Calculations with CHGNet 0.3.0 in the chgnet package serve to find the biaxial strain in the (010) plane that brings the density of YTaO4 (P2_1) to 7.535 g/cm³, to within 0.009 g/cm³. Calculations are available only at -1, -0.5, 0, +0.5 and +1 %, so the answer must be chosen from these settings.

The search begins at 0 % with a value of 7.488 g/cm³. The value so far is too low. Since stretching a crystal usually lowers its density, the next run uses -0.5 %, which gives 7.537 g/cm³. The target of 7.535 g/cm³ is thereby reached within the tolerance, after two runs in total. Interpolating between the calculated settings, 7.535 g/cm³ itself corresponds to roughly -0.480 %.